# Exercise: finding a wanted ionisation energy among films that contain gallium

Problem: which of 12 films that contain gallium has an ionisation energy of 4.7 eV, within 0.1 eV? We calculate the ionisation energy one candidate at a time, with HSE06@PBE in GPAW 26.7.0. The geometries used here come from an earlier relaxation with LDA. The table lists the band gap of each candidate. These values come from earlier calculations.

| candidate | crystal structure | film | band gap (eV) |
|---|---|---|---|
| GaBP2(11-20) | R3m | 7.0 Å | 1.446 |
| RbGaBrF3(100) | – | 7 Å, Br at the surface | 5.492 |
| AlGaO3(100) | C2/m | 5.8 Å | 5.067 |
| Ga2O3(100) | – | 12 Å, Ga at the surface | 4.194 |
| GaSb(110) | zinc blende | 12.8 Å | 0.962 |
| Ga2SbAs(110) | – | 9 Å, As at the surface | 1.134 |
| AlGa4As5(010) | Cm | 8.0 Å | 1.656 |
| Al2Ga2In2As5P(11-20) | – | 8 Å, P at the surface | 1.737 |
| GaP(10-10) | wurtzite | 13.2 Å | 1.982 |
| GaAlSb2(11-20) | R3m | 8.6 Å | 1.144 |
| Al2Ga3P5(010) | Cm | 7.7 Å | 2.028 |
| GaInN2(11-20) | P3m1 | 10.0 Å | 1.744 |

We can use a trend found in earlier results for films that contain gallium. In these crystals, the ionisation energy is mostly higher where the band gap is larger. That guides our choice.

1. The search begins with GaP(10-10), which gives 5.6 eV.
2. We are above the target. We therefore move to a smaller band gap. The candidate GaSb(110) has 0.962 eV and gives 4.7 eV.

This is within the tolerance. So this crystal is the one we were looking for.